## Screening crystals of four elements for a wanted longitudinal speed of sound

Goal: among 14 crystals of four elements, find one with a longitudinal speed of sound of 3.66 km/s (tolerance 0.10 km/s). Each candidate is calculated separately in SevenNet at the SevenNet-l3i5 level.

From previous calculations, the volume per atom of each candidate is listed below.

| candidate | volume per atom (Å³) |
|---|---|
| EuAl9NiPd (P-6m2) | 18.2 |
| Bi4PIO4 (C2/m) | 20.5 |
| HfTiCN (P3m1) | 11.2 |
| ZnAlFe2Co4 (P4/nmm) | 11.8 |
| MgGaInO4 (R3m) | 12.1 |
| SiGe3N4O2 (P1) | 13.6 |
| AlGa3Sb3P (P3m1) | 27.3 |
| MgPbSeS (R3m) | 24.1 |
| Mg6TeSO12 (R-3) | 10.7 |
| Zn4TeSe2S (I-42m) | 24.1 |
| ZrTiCo2O6 (R3) | 11.3 |
| Mg2Hg2SeS3 (P3m1) | 26.0 |
| Mg3Mn2Cd3O8 (Pmm2) | 11.6 |
| Sr4Al3GaGe4 (P-6m2) | 25.7 |

For crystals of four elements, earlier results link a larger volume per atom with a lower longitudinal speed of sound in most cases. Candidates are picked with this in mind. Starting with MgPbSeS, the longitudinal speed of sound comes out at 3.87 km/s. Since the value is too high, a crystal with a larger volume per atom is chosen next. This is Mg2Hg2SeS3, with 26.0 Å³, and it gives 3.73 km/s. Close enough to 3.66 km/s, so this crystal is the answer. Stopped after two runs.